### Selection of a crystal from crystals of space group Pmmm that contain oxygen by its density

The aim is to find which of 9 crystals of space group Pmmm that contain oxygen has a density of 8.193 g/cm³ within 0.100 g/cm³. Calculations with r2SCAN in VASP 6.6.1 treat the candidates one after the other.

For every candidate, the mean atomic mass is already known and appears in the table below.

```
candidate    mean atomic mass (u)
TiWO4                        49.3
HfTi2MoO8                    41.5
Sr4ZrTi3O12                  38.9
Ba2LaAu3O7                   85.9
Si2GeSnO8                    31.3
Zr2SiGeO8                    34.3
Ba2LaAg3O7                   65.3
Ba2LaCu3O7                   55.1
TaBi2SbO8                    70.7
```

Earlier results for crystals of space group Pmmm that contain oxygen show that those with a higher mean atomic mass mostly have a higher density, and this guides the choice of candidates.

The first candidate is Zr2SiGeO8, whose density comes out at 5.215 g/cm³.

The value falls short of the target. We therefore choose TaBi2SbO8, whose mean atomic mass is higher at 70.7 u, and obtain 8.251 g/cm³.

This crystal is therefore the one we look for, and the search ends.